The volume per atom of Ga2O3 (C2/m) depends on the biaxial strain in the (001) plane. We look for the setting that gives 11.7 Å³, within 0.1 Å³. Each run uses GFN1-xTB in tblite 0.8.0. The runs exist for -1.5, 0, +1.5 and +3 %, and for no other settings.

At 0 % the calculation gives 11.2 Å³.

Our current result is too low. Because stretching a crystal usually gives it more volume, we choose +3 % next. That run gives 11.7 Å³.

The result is within the tolerance, so no further run is needed.